We want to know the biaxial strain in the (001) plane at which Ni2AuSn (Cmcm) has a density of 12.280 g/cm³, to within 0.030 g/cm³. The runs below were done with PET-MAD-S 1.6 in UPET 0.3.1. Results can be looked up for the settings -2.4, -1.2, 0, +1.2 and +2.4 %, but not for any intermediate setting.

The first run, at 0 %, gives 12.435 g/cm³. At this point the result is too high. It is known that stretching a crystal usually lowers its density. The search therefore continues with +2.4 %, and the value becomes 12.146 g/cm³. From a linear estimate based on the last two runs, the target should lie at about +1.3 %. Running at +1.2 %, the closest available setting, gives 12.288 g/cm³. This is within the tolerance, so the search stops here.